For TaNbMo2S8 (Pm), we vary the strain along [010] under uniaxial stress and calculate the mean nearest-neighbour distance with r2SCAN+D3(BJ) in the unnamed code until it meets 2.4091 Å, within 0.0005 Å. The search is limited to the settings -3.6, -2.4, -1.2 and 0 %.

At 0 %, the first calculation yields 2.4199 Å. The current result is too high, and stretching a crystal usually moves its atoms apart. The next run therefore uses −1.2 % and yields 2.4174 Å. The last step moved in the right direction but not far enough, so the next run goes further, to −2.4 %. It gives 2.4138 Å. A straight line through the two latest results meets the target near −4.0 %, so the next run uses −3.6 % and returns 2.4091 Å. The search ends at −3.6 % with 2.4091 Å, close enough to 2.4091 Å, after four runs.